Question: at which biaxial strain in the (100) plane does the density of K2MnPI (Ima2) reach 2.894 g/cm³, within 0.008 g/cm³? We answer this with MACE-MPA-0 calculations in MACE. Only the settings 0, +1, +2 and +3 % are available for runs.

Starting point: 0 %. This gives 2.910 g/cm³.

The last result is too high. The relevant physics is that stretching a crystal usually lowers its density. +1 % lies on the side this suggests. Its result is 2.871 g/cm³.

The target of 2.894 g/cm³ lies between the results for 0 % and +1 %. These two settings are neighbours. Neither result falls within the tolerance. The nearest is 0 %, at 2.910 g/cm³. A linear estimate puts the matching setting at about +0.4 %.